**On the choice of biaxial strain in the (0001) plane that gives Si5Ge6Sn (P3m1) a desired mean nearest-neighbour distance**

We ask what biaxial strain in the (0001) plane brings the mean nearest-neighbour distance of Si5Ge6Sn (P3m1) to 2.4587 Å, allowing a deviation of 0.0020 Å. The answer is sought through calculations with SevenNet-l3i5 in SevenNet. It should be kept in mind that the available settings are restricted to -3, -1.5, 0, +1.5 and +3 %, and no calculation can be performed between or beyond them.

The first run, at 0 %, gives 2.4459 Å.

It is known that stretching a crystal usually moves its atoms apart. With the current value too low, this fixes the side on which the search must continue, and the run with +1.5 % returned 2.4587 Å. This lies within the tolerance, and the search ends here.